My goal was to find, among 10 crystals that contain aluminium, one whose elastic constant C44 comes to 74.84 GPa within 3.00 GPa. I ran PET-MAD-S 1.6 calculations in UPET 0.3.1 for one candidate at a time.

Earlier calculations give the volume per atom for each candidate, as follows:

| candidate | volume per atom (Å³) |
|---|---|
| Al3Rh (Cu3Au type) | 14.014 |
| Al2Pb (CdI2 type) | 21.895 |
| MgAl (R-3m) | 18.799 |
| AlMo6Ge (Pm-3) | 15.129 |
| ScAlAs2 (P3m1) | 25.677 |
| AlInBi2 (P-4m2) | 35.196 |
| AlIn2AsP2 (P-3m1) | 19.805 |
| Al4Sb2AsP (P-42m) | 25.417 |
| AlIn5As6 (P-4m2) | 27.413 |
| GaAl3As4 (P-43m) | 22.902 |

Among crystals that contain aluminium, a larger volume per atom has mostly gone with a lower elastic constant C44 in earlier results. I let that steer which candidate to try.

1. I started with GaAl3As4, whose elastic constant C44 came out at 51.98 GPa.
2. Too low. Next I took MgAl, whose volume per atom is smaller (18.799 Å³), and got 31.61 GPa.
3. MgAl went the wrong way, contrary to what I expected from its volume per atom. So volume per atom is only part of the picture, and I continued. As the last result was too low, the search moved to a smaller volume per atom and took Al3Rh (14.014 Å³), giving 74.41 GPa.

So this is the crystal I was looking for, and I stopped after three runs.